Which of 10 crystals that contain copper has a formation energy of −1.091 eV/atom, within 0.020 eV/atom? The formation energy is calculated for one candidate at a time with PBE in VASP.

Earlier calculations provide the mean nearest-neighbour distance of every candidate. The table shows them.

```
candidate,mean nearest-neighbour distance (Å)
Co3Cu2Pd (P3m1),2.52
Al2CuPtRu2 (P4/mmm),2.58
NaCuH2O2 (Pccm),1.42
Al2Cu2Pt (R3m),2.59
CuAgCl2 (P3m1),2.39
CrCuS2 (P-3m1),2.45
GaCuAsF (I2_12_12_1),2.15
BaCuIrAs2 (I-4m2),2.68
Cu2IBr (Pmc2_1),2.53
MgCu2O4 (I4_1/a),1.90
```

The candidates are crystals that contain copper. In earlier results for such crystals, a larger mean nearest-neighbour distance mostly went with a higher formation energy. This rule guides the search.

The first calculation, for Al2CuPtRu2, gives −0.411 eV/atom.

That is too high. The next candidate has a smaller mean nearest-neighbour distance. It is MgCu2O4, at 1.90 Å, and it gives −1.103 eV/atom.

This crystal meets the target of −1.091 eV/atom. The search stops here.